**A survey of crystals of four elements for a chosen bulk modulus**

We search among 8 crystals of four elements for one whose bulk modulus equals 79.8 GPa to within 8.0 GPa. Each candidate is calculated in turn, using PET-MAD-S 1.6 in UPET 0.3.1. Each candidate's volume per atom is available from earlier calculations, and the table that follows sets these values side by side.

| candidate | volume per atom (Å³) |
|---|---|
| AlGaW2B2 (C2/m) | 11.5 |
| Si3Ge5SnPb (P1) | 24.5 |
| Ti2MoCN2 (P3m1) | 9.9 |
| YScInN3 (C2/m) | 12.9 |
| Hf3Ti3CN5 (P2/m) | 10.8 |
| Al3GaIn2Sb6 (Cm) | 31.1 |
| Sr4NbAlO8 (C2/m) | 13.7 |
| ZnCu2GeS4 (I-42m) | 18.6 |

The choice of candidates is guided by what earlier results show for crystals of four elements, namely that those with a larger volume per atom mostly have a lower bulk modulus. The first candidate is Si3Ge5SnPb, and its bulk modulus comes out as 63.0 GPa. Being below the target, the result points toward a smaller volume per atom, so we calculate ZnCu2GeS4 (18.6 Å³) and find 76.2 GPa. Because this result meets the target of 79.8 GPa within the tolerance, this crystal is the one the search was after.